## A search over biaxial strain in the (0001) plane for a target density of Al2GaInN4 (P3m1)

Using PBE in Quantum ESPRESSO, we look for the biaxial strain in the (0001) plane at which the density of Al2GaInN4 (P3m1) comes to 5.17 g/cm³, with a tolerance of 0.01 g/cm³. For this question, the available settings are -2, -1, 0, +1 and +2 %, and we cannot compute any values in between.

We begin with a run at 0 %, which gives 5.01 g/cm³.

So far the result is too low. We know that stretching a crystal usually lowers its density. This points to -2 %, which yields 5.17 g/cm³.

Since the value is within the tolerance, the search ends.